Calculations with PBEsol in VASP search 13 crystals that contain hafnium for a formation energy of -2.001 eV/atom, within 0.100 eV/atom. One candidate is calculated at a time.

For all candidates, the mean atomic mass is known in advance. The values are as follows.

| candidate | structure | mean atomic mass (u) |
|---|---|---|
| LuY3Zr4Hf8 | P-6m2 | 139.66 |
| BaSrZrHfO6 | P4/nmm | 59.07 |
| HfSi5Ge2C4 | P3m1 | 42.68 |
| ZrHfSiGeO8 | P2 | 41.54 |
| HfSiGe2N4O2 | P1 | 43.99 |
| CaHfO3 | P4mm | 53.31 |
| HfVS4 | P2_1/c | 59.61 |
| Zr4HfN5 | C2/m | 61.34 |
| HfTaNi6 | P-6m2 | 88.95 |
| Hf5SiN8 | R-3m | 73.76 |
| Hf3S3N2 | P-62m | 82.46 |
| Hf6GeSnC6 | R3m | 95.31 |
| HfTi | Pmm2 | 113.18 |

For crystals that contain hafnium, earlier results link a higher mean atomic mass with a higher formation energy in most cases. The choice of the next candidate followed this rule. The first candidate is Hf5SiN8. Its formation energy is -1.537 eV/atom. This lies above the target. A lower mean atomic mass is needed. Zr4HfN5 has 61.34 u and gives -1.976 eV/atom. This is the crystal that was looked for. No further crystals were checked.